My aim was a crystal with a density of 6.832 g/cm³, within 0.200 g/cm³, chosen from 13 crystals of two elements. I calculated each candidate's density in turn with r2SCAN+D4 in VASP. The mean atomic mass is already known for all candidates, as listed here:

| candidate | structure | mean atomic mass (u) |
|---|---|---|
| GaAs | wurtzite | 72.3 |
| MgAg2 | Cmcm | 80.0 |
| SrMg | CsCl type | 56.0 |
| Bi2Te | P-3m1 | 181.9 |
| GaTe | rock salt | 98.7 |
| InSe | P-6m2 | 96.9 |
| MgCl2 | R-3m | 31.7 |
| MgTe | zinc blende | 76.0 |
| BiTe | R-3m | 168.3 |
| NaF | rock salt | 21.0 |
| HgO | Pnma | 108.3 |
| BiI | C2/m | 167.9 |
| InSb | zinc blende | 118.3 |

To pick the next candidate, I leaned on a pattern seen in earlier results for crystals of two elements: where the mean atomic mass is higher, the density is mostly higher as well.

1. I began with SrMg and got 2.537 g/cm³.
2. Since the value is too low, I chose InSb, with a mean atomic mass of 118.3 u, which is higher. The result is 5.642 g/cm³.
3. The value is too low, so the next candidate has a higher mean atomic mass: BiI, at 167.9 u, giving 6.745 g/cm³.

The search ends with BiI, which gives 6.745 g/cm³, after three runs.